Which of 13 crystals of three elements has a Sommerfeld coefficient of 5.123 mJ/(K²·mol of atoms), within 0.600 mJ/(K²·mol of atoms)? We calculate the Sommerfeld coefficient one candidate at a time with PBEsol+DMFT in w2dynamics 1.1.5 on the bands of Quantum ESPRESSO 7.5. These calculations start from structures that we relax beforehand with PBEsol. The calculations assume a paramagnet at 600 K.

Earlier calculations give the maximum instantaneous d-shell moment for each candidate, as the table lists.

```
candidate,max. instantaneous moment of a d shell (μB)
CaCo2Si2 (I4/mmm),1.347
TiCoGe (P-62m),1.614
AlFe6Ge2 (P-62m),2.137
Fe3Ge2Pb (P6/mmm),1.919
MnAl2Si (P6_3/mmc),1.825
AuPd2Sn (P3m1),0.641
Sc2CuO4 (I4/mmm),0.807
CoNiPt4 (P4/nmm),1.799
Co6NiPd (Pmm2),1.650
Fe4SeS5 (C2),1.632
Ta3V2N5 (P-6m2),1.676
MoCS (Cmc2_1),1.733
AlGaFe3 (R-3m),2.057
```

The choice follows a trend from earlier results for crystals of three elements: where the maximum instantaneous d-shell moment is larger, the Sommerfeld coefficient is mostly larger. For Ta3V2N5, the first candidate, we get 0.186 mJ/(K²·mol of atoms). To bring the value up, we take Fe3Ge2Pb, a crystal with a larger maximum instantaneous d-shell moment of 1.919 μB. The result is 16.199 mJ/(K²·mol of atoms). A linear estimate from the last two results suggests a maximum instantaneous d-shell moment of roughly 1.751 μB. The closest remaining candidate is MoCS, with 1.733 μB, whose calculation yielded 0.517 mJ/(K²·mol of atoms). The linear estimate through the last two points is a maximum instantaneous d-shell moment of 1.788 μB. The nearest candidate still open is CoNiPt4, with 1.799 μB. The result is 11.619 mJ/(K²·mol of atoms). This report ends the search with no match. The results and the search rule narrow the maximum instantaneous d-shell moment of the wanted crystal to a range from 1.733 μB to 1.799 μB. The candidates we have not yet tried all lie outside that range. Of the results we have, MoCS's 0.517 mJ/(K²·mol of atoms) comes closest.